### Searching crystals that contain chlorine for a target density

We are looking for a crystal among 13 crystals that contain chlorine whose density is 3.97 g/cm³, give or take 0.20 g/cm³. Each candidate is calculated separately with rev-vdW-DF2 in VASP. For every candidate, the mean atomic mass is known beforehand and listed here.

| candidate | structure | mean atomic mass (u) |
|---|---|---|
| InCuBrCl | Amm2 | 73.43 |
| ZrCl4 | P2/c | 46.60 |
| CrWSb2Cl2 | P-6m2 | 91.71 |
| BiCl | C2/m | 122.22 |
| AlClO | Pmmn | 26.14 |
| Ag2ICl | Amm2 | 94.52 |
| ZnCl2 | CdI2 type | 45.43 |
| HgCl | rock salt | 118.02 |
| AlCl3 | C2/m | 33.33 |
| ZnPbBiCl | P-6m2 | 129.25 |
| NiCl2O8 | R-3 | 23.42 |
| PbICl | Pnma | 123.18 |
| FeCl3 | R-3 | 40.55 |

Within crystals that contain chlorine, earlier results link the two properties. Crystals with a higher mean atomic mass mostly have a higher density, and we pick the next candidate with this in mind.

The first candidate is CrWSb2Cl2, and its density comes out as 6.83 g/cm³. We are above the target. The next crystal, AlCl3, has a lower mean atomic mass (33.33 u) and gives 2.50 g/cm³. A straight line through the last two results puts the target at a mean atomic mass of about 53.15 u. Among the remaining candidates, ZrCl4 comes nearest (46.60 u), and it gives 2.84 g/cm³. Since the result is too low, the next candidate should have a higher mean atomic mass. We take InCuBrCl (73.43 u) and get 5.38 g/cm³. The search stops here with no hit. Judging from the results and the selection rule, the mean atomic mass of the wanted crystal should lie between 46.60 u and 73.43 u, and no candidate left on the list has a mean atomic mass in that window. For reference, the nearest value came from ZrCl4: 2.84 g/cm³.